# On the choice of pressure for a given change in volume per atom of AlGaIn2S6 (P-6m2)

Calculations with r2SCAN, performed in the unnamed plane-wave code, are used to determine the pressure at which the change in volume per atom of AlGaIn2S6 (P-6m2) equals −0.540 % to within 0.080 %. Calculations are available only at the following settings: 0.5, 1, 1.5 and 2 GPa.

The first run, at 1.5 GPa, gives −1.679 %. The result lies below the target. To establish which way to proceed, the calculation is repeated at 1 GPa, with the result −1.137 %. A linear estimate from the last two runs places the target near 0.45 GPa. The closest setting available is 0.5 GPa, which yields −0.579 %. This value satisfies the tolerance, and the search therefore ends.